Target: a net spin moment per atom of 0.367 μB, with a tolerance of 0.060 μB. Candidates: 15 films with (100) faces. Each is calculated in turn with r2SCAN in the unnamed code. Before these calculations, the structures were relaxed with PBEsol. For each candidate, the density of states near the Fermi level from earlier calculations is listed here.

| candidate | crystal structure | film | DOS within 0.2 eV of the Fermi level (states/eV per atom) |
|---|---|---|---|
| NaMnP(100) | P4/nmm | 7.4 Å | 0.45 |
| Co3Ru3Si3Ge2Sn(100) | – | 14 Å, Sn at the surface | 0.42 |
| Mn3Co3H2F10(100) | – | 10 Å, H at the surface | 0.25 |
| Th2CoN3(100) | Immm | 7.0 Å | 0.25 |
| MnP(100) | Pnma | 10.3 Å | 0.49 |
| Ni5Pd(100) | C2/m | 7.5 Å | 1.02 |
| VO2(100) | rutile | 11.3 Å | 0.33 |
| CsCuBrCl2(100) | Cmcm | 14.5 Å | 0.38 |
| Ti2Nb2SeO7(100) | – | 13 Å, Se at the surface | 0.35 |
| Sr2FeClO3(100) | P4/nmm | 9.7 Å | 0.12 |
| V5Se2O8(100) | – | 11 Å, Se at the surface | 0.36 |
| CaMnBi2(100) | P4/nmm | 9.0 Å | 0.59 |
| YMnAl(100) | P4/nmm | 6.3 Å | 0.75 |
| Fe2Co3NiIr(100) | – | 10 Å, Ir at the surface | 0.81 |
| Fe2Ni(100) | C2/m | 6.1 Å | 0.77 |

Earlier results for films with (100) faces show that those with a higher density of states near the Fermi level mostly have a larger net spin moment per atom. We use this to guide the choice. We start with CaMnBi2(100). Its net spin moment per atom comes out as 0.954 μB. The last value is too high. A lower density of states near the Fermi level points to V5Se2O8(100), at 0.36 states/eV per atom, which gives 0.383 μB. The result is close enough to 0.367 μB, so we have found the crystal we were after.